For Al4Sb3As (Amm2), we look for the share of Al replaced by In that gives a volume per atom of 29.84 Å³, to within 0.30 Å³. Each run is a PET-OMAD-S calculation in UPET 0.3.1. The choice is restricted to 0, 25, 50, 75 and 100 %, since these are the only settings at which a run can be made.

The first run, at 100 %, gives 32.92 Å³. Starting at an end of the range gave a value that was too high. That leaves a single direction to search in, and the next choice is 50 %. It yields 30.04 Å³. This result lies within the tolerance, which completes the search.